Aim: find the pressure at which the density of AgAsSe2 (R-3m) reaches 6.867 g/cm³, within 0.008 g/cm³. Calculations with r2SCAN+D3(BJ) in the unnamed plane-wave code answer this. The available settings are 0, 0.5, 1, 1.5 and 2 GPa. No other setting can be run.

The search starts at 0.5 GPa. The result is 6.786 g/cm³. The value so far is too low. Since pressure raises the density, the next setting is 1 GPa. It gives 6.830 g/cm³. From the last two runs, a straight line puts the target at about 1.42 GPa. At 1.5 GPa, the closest setting, the run gives 6.872 g/cm³. This matches 6.867 g/cm³ within the tolerance. The search stops after three runs.